## Searching crystals that contain gallium for a given Debye temperature

This section looks for one among 12 crystals that contain gallium with a Debye temperature of 802.17 K, within 20.00 K. Candidates are calculated one at a time with r2SCAN+rVV10 in the unnamed code.

The candidates and their known values of mean atomic mass are shown below.

| candidate | structure | mean atomic mass (u) |
|---|---|---|
| GaInAs2 | Amm2 | 83.60 |
| AlGaSbAs | R3m | 73.35 |
| YGa2N3 | P-3m1 | 45.06 |
| GaAlP2 | P-4m2 | 39.66 |
| GaInAs2 | P-4m2 | 83.60 |
| GaAlN2 | P3m1 | 31.18 |
| YGaInN3 | P3m1 | 52.58 |
| GaAlN2 | P-4m2 | 31.18 |
| GaBO3 | R-3c | 25.71 |
| Sc3GaN4 | Pmmm | 32.58 |
| GaAlAs2 | P-4m2 | 61.64 |
| AlGaCu2O4 | P-3m1 | 35.97 |

Earlier results for crystals that contain gallium show that those with a higher mean atomic mass mostly have a lower Debye temperature. This guides the choice. The search begins with GaAlN2 (P3m1), which gives 754.78 K. This falls short of the target. The next crystal, GaBO3, has a lower mean atomic mass of 25.71 u. Its result is 793.19 K. This is the crystal that was looked for. The search ends here.